**The density of Ba2ZrTiO6 (Fm-3m) as a function of biaxial strain in the (110) plane**

For Ba2ZrTiO6 (Fm-3m), we seek the biaxial strain in the (110) plane at which the density equals 6.14 g/cm³ within 0.01 g/cm³, using PBEsol calculations in the unnamed plane-wave code. For reference, the available settings are -1.6, -0.8, 0, +0.8 and +1.6 %, and no others.

The first run, at -0.8 %, gives 6.34 g/cm³. The current value is too high. From physics, stretching a crystal usually lowers its density, so the search steps to 0 %. This gives 6.27 g/cm³. A straight line through the last two runs reaches the target at about +1.49 %. The nearest available setting is +1.6 %, which gives 6.14 g/cm³. This falls within the tolerance, so the search is complete.